Goal: which of 13 crystals that contain cobalt has a Fermi velocity of 3.02 ×10⁵ m/s, within 0.05 ×10⁵ m/s? Fermi velocity calculated one candidate at a time, with AM05 in VASP. Relaxation was done separately, with PBEsol.

Table of candidates with their known mean atomic mass:

| candidate | structure | mean atomic mass (u) |
|---|---|---|
| CoCu | CsCl type | 61.24 |
| MnFe2Co | P4/mmm | 56.39 |
| Co2BrN | P3m1 | 52.94 |
| LaHfCoAu | Amm2 | 143.33 |
| TiCo3 | Cu3Au type | 56.17 |
| FeCo | R-3m | 57.39 |
| CoCu | NiAs type | 61.24 |
| Co3Ir | Pmm2 | 92.25 |
| Fe2CoNi | P3m1 | 57.33 |
| FeCo | CsCl type | 57.39 |
| FeCo | Cmmm | 57.39 |
| CoPd | CsCl type | 82.68 |
| CoNiPd2 | P3m1 | 82.62 |

We pick using a trend seen before in crystals that contain cobalt. Those with a higher mean atomic mass mostly have a higher Fermi velocity. The trend is not assumed beyond crystals that contain cobalt.

1. First candidate: Fe2CoNi. Fermi velocity: 2.10 ×10⁵ m/s.
2. Under target, so higher mean atomic mass next. Candidate CoPd, mean atomic mass 82.68 u. Result: 2.35 ×10⁵ m/s.
3. Too low a result points to a higher mean atomic mass, and Co3Ir, at 92.25 u, is calculated next, yielding 2.69 ×10⁵ m/s.
4. This is below the target, so a crystal with a higher mean atomic mass is next: LaHfCoAu, with 143.33 u. It gives 3.40 ×10⁵ m/s.

Search stopped. The results so far and the search rule say the wanted crystal should have a mean atomic mass between 92.25 u and 143.33 u. No untried candidate falls in that range. Closest result: Co3Ir, with 2.69 ×10⁵ m/s.